### Picking out one of the crystals that contain tellurium by its mean nearest-neighbour distance

Which of these 9 crystals that contain tellurium has a mean nearest-neighbour distance of 1.90 Å, within 0.04 Å? I calculated the mean nearest-neighbour distance one candidate at a time with r2SCAN+D3(BJ) in the unnamed plane-wave code. Known mean atomic mass for all candidates:

| candidate | structure | mean atomic mass (u) |
|---|---|---|
| Nb2TeS3 | Pmn2_1 | 68.3 |
| MoTeSe | P-6m2 | 100.8 |
| Sb4TeSe5 | Cm | 100.9 |
| Ga2CuAgTe2Se2 | C2 | 90.5 |
| Te3C4N5 | P-1 | 41.7 |
| TeO2 | Aea2 | 53.2 |
| InSbTe2Se | R3m | 114.2 |
| ZrHf3TeSe3S4 | Cm | 93.3 |
| Sr5TeSe4 | I4/m | 88.2 |

For crystals that contain tellurium, previous results show the mean nearest-neighbour distance is mostly larger where the mean atomic mass is higher. We use this to pick the next candidate. ZrHf3TeSe3S4 goes first and comes out at 2.60 Å. That's too high, so next is a crystal with a lower mean atomic mass: TeO2, at 53.2 u. It gives 1.90 Å. That is the one. Finished after two runs.